Using PET-OMat-S in UPET, I search for the biaxial strain in the (0001) plane that gives MgCdNF (P3m1) a minimum optical phonon frequency of 81 cm⁻¹, with a tolerance of 1 cm⁻¹. Only the following settings can be used for a run: -1.5, 0, +1.5 and +3 %.

My first run is at 0 % and gives 70 cm⁻¹. This is too low. To learn which way to move, I run a second point at +3 %, which gives 81 cm⁻¹. With that, the target is met and no further runs are needed.